Which of the crystals that contain nitrogen has the wanted density: work so far

Among 10 crystals that contain nitrogen, we want one with a density of 15.44 g/cm³, accepting a deviation of up to 0.40 g/cm³. The candidates are run one by one with r2SCAN in VASP. The mean atomic mass is already known for each candidate and is listed in the table below.

| candidate | structure | mean atomic mass (u) |
|---|---|---|
| TaNb2CN2 | P3m1 | 67.8 |
| LuInN2 | I4_1/amd | 79.5 |
| TaWCN | P3m1 | 97.7 |
| ZnSnN2 | Pm | 53.0 |
| ZrSiN2O | Cc | 32.7 |
| YSc2AlN4 | I4/mmm | 32.7 |
| Ta6CN2 | P312 | 125.1 |
| Zn2SiSnN4 | Pc | 41.7 |
| HfVN2 | R-3m | 64.4 |
| InBN2 | Cm | 38.4 |

For crystals that contain nitrogen, previous results suggest that the mean atomic mass and the density tend to rise together: a higher mean atomic mass mostly means a higher density. The search makes use of this. The search begins with LuInN2, with a density of 10.05 g/cm³. The target lies higher, so we went to a crystal with a higher mean atomic mass: Ta6CN2, at 125.1 u, which gives 15.42 g/cm³. This is within the tolerance, so this crystal is the one sought.